Task: find the pressure at which AlB7P8 (P-6m2) has a lattice parameter c of 6.26 Å, give or take 0.04 Å. Each run uses PBE+D3(BJ) in Quantum ESPRESSO 7.5. We can only run the calculations at 0, 1.5, 3, 4.5 and 6 GPa.

At 0 GPa, the starting point, the value is 6.84 Å. So far the value is too high. Since pressure usually shortens the lattice parameters, the search moves to 1.5 GPa. The result is 6.59 Å. From the last two runs, a linear estimate gives roughly 3.5 GPa. The closest setting we can use is 3 GPa. There the value is 6.41 Å. A linear estimate from the last two points puts the target near 4.3 GPa. We run at 4.5 GPa, the closest setting on offer, and get 6.26 Å. The target is met, so the search finishes.